Finding the strain along [0001] under uniaxial stress that gives BaAlBO3F2 (P-62c) a desired band gap

To find out which strain along [0001] under uniaxial stress gives BaAlBO3F2 (P-62c) a band gap of 6.25 eV, within 0.01 eV, we carry out a series of WC calculations in SIESTA 5.4.2. Before these calculations, all structures were relaxed with r2SCAN. Calculations are available only at the following settings: -1.5, -0.75, 0, +0.75 and +1.5 %.

At 0 %, the first run gives 6.36 eV. This is too high, and from one run alone we cannot tell which way to go. A second run at −1.5 % gives 6.45 eV.

A straight line through the last two runs reaches the target at about +1.83 %. The nearest available setting is +1.5 %, which gives 6.26 eV. With that, the target is met within the tolerance, and the search ends.